The question is which of 11 crystals that contain zinc has a maximum zone-centre phonon frequency without LO shift of 332.79 cm⁻¹, to within 20.00 cm⁻¹. The maximum zone-centre phonon frequency without LO shift is calculated for one candidate at a time with PBE in the unnamed code. The volume per atom of each candidate is known from earlier calculations:

<table>
<tr><th>candidate</th><th>volume per atom (Å³)</th></tr>
<tr><td>TiVZn6 (P4/mmm)</td><td>14.52</td></tr>
<tr><td>LaZnSbS (P4/nmm)</td><td>25.68</td></tr>
<tr><td>YZn (CsCl type)</td><td>22.94</td></tr>
<tr><td>ZnCr2S4 (spinel)</td><td>18.04</td></tr>
<tr><td>ZnCdGeO4 (Pmma)</td><td>12.17</td></tr>
<tr><td>HfTiZn2O6 (C2/m)</td><td>12.72</td></tr>
<tr><td>Zn3CdSe4 (P3m1)</td><td>25.04</td></tr>
<tr><td>Zn3Cd3Se5S (P3m1)</td><td>25.97</td></tr>
<tr><td>Zn7CdS8 (P3m1)</td><td>20.85</td></tr>
<tr><td>Mg2ZnO3 (P-3m1)</td><td>9.80</td></tr>
<tr><td>MgZnO2 (Cmmm)</td><td>12.80</td></tr>
</table>

For crystals that contain zinc, earlier data show a lower maximum zone-centre phonon frequency without LO shift mostly accompanying a larger volume per atom. That trend informs which candidate comes next.

The calculation for YZn, the first candidate, gives 139.90 cm⁻¹. The value falls short, so we pick ZnCr2S4, with a smaller volume per atom of 18.04 Å³. Result: 366.06 cm⁻¹. As the result is above the target, the next candidate should have a larger volume per atom. Zn7CdS8, at 20.85 Å³, comes out at 330.18 cm⁻¹. That is the one. Three runs in all.